Of 14 crystals that contain tantalum, one with a density of states near the Fermi level of 1.54 states/eV per atom, within 0.05 states/eV per atom, is sought. Each candidate is calculated in turn with PBEsol in VASP.

Earlier calculations give the following values of volume per atom for the candidates.

```
candidate           volume per atom (Å³)
TaNbAl6 (P-6m2)                    15.75
TaNi2Si2 (I4/mmm)                  12.60
TaNbCN (R-3m)                      10.83
TaNbMo3 (Cm)                       16.13
TiTa3 (R-3m)                       17.35
Ba2TiTaO6 (P4/mmm)                 13.19
TiTaV2Ge2 (P4mm)                   14.78
TaNbW2 (P4mm)                      16.51
Ti2Ta2CN (P3m1)                    12.94
TaW2Si3 (Cm)                       14.68
LaTaZn2N4 (I-4m2)                  12.92
TaNb6 (I4/mmm)                     17.49
TaNbCN (P-6m2)                     10.97
Ti2TaAl3 (Pmmm)                    15.95
```

For crystals that contain tantalum, earlier results indicate that volume per atom and density of states near the Fermi level mostly rise together: a larger volume per atom usually means a higher density of states near the Fermi level. The next candidate is picked on this basis. The first candidate is LaTaZn2N4. Its density of states near the Fermi level: 0.03 states/eV per atom. Since the last result is too low, the next candidate has a larger volume per atom: TaNb6, at 17.49 Å³, giving 1.49 states/eV per atom. This crystal is the one sought, and the search ends.